**Which value of the strain along [110] under uniaxial stress gives AlCuPt2 (P4/mmm) the wanted Fermi velocity**

Using PBE in CP2K, we searched for the strain along [110] under uniaxial stress at which AlCuPt2 (P4/mmm) has a Fermi velocity of 5.569 ×10⁵ m/s, within 0.030 ×10⁵ m/s. Only -1.5, 0, +1.5 and +3 % are available as settings for the runs.

The run at -1.5 % gives 5.385 ×10⁵ m/s.

An extreme setting was tried first. It gave a value that was too low, which left settings on one side only. The second run, with 0 %, gave 5.569 ×10⁵ m/s.

The target was 5.569 ×10⁵ m/s, and this result is within the tolerance. The search ended after two runs.